Objective: identify which of 9 crystals that contain antimony has a band gap of 0.55 eV, within 0.03 eV. The band gap is calculated with PBEsol in Quantum ESPRESSO 7.5, one candidate at a time. The candidates and their known mean atomic mass values are as follows.

| candidate | structure | mean atomic mass (u) |
|---|---|---|
| Al3GaInSb5 | Imm2 | 87.43 |
| Al3GaSb3P | Cm | 68.37 |
| RbSbF6 | R-3 | 40.15 |
| Ti6AlBSb | P-6 | 49.64 |
| Mg3SbN | Pm-3m | 41.74 |
| Ga2InSb2As | P3m1 | 95.45 |
| Al2Ga2SbAs2P | Fmm2 | 62.00 |
| AlCdSbS | R3m | 73.30 |
| GaInSbP | P3m1 | 84.32 |

For crystals that contain antimony, earlier results show that those with a higher mean atomic mass mostly have a smaller band gap. The next candidate is chosen on this basis.

The search starts with RbSbF6, which gives 5.01 eV.

Since the value exceeds the target, Ga2InSb2As is chosen next for its higher mean atomic mass of 95.45 u. Result: 0.00 eV.

A straight line through the last two results places the target at a mean atomic mass of about 89.38 u. Of the remaining candidates, Al3GaInSb5 is nearest, at 87.43 u, and gives 0.55 eV.

This is the crystal sought, and the search ends.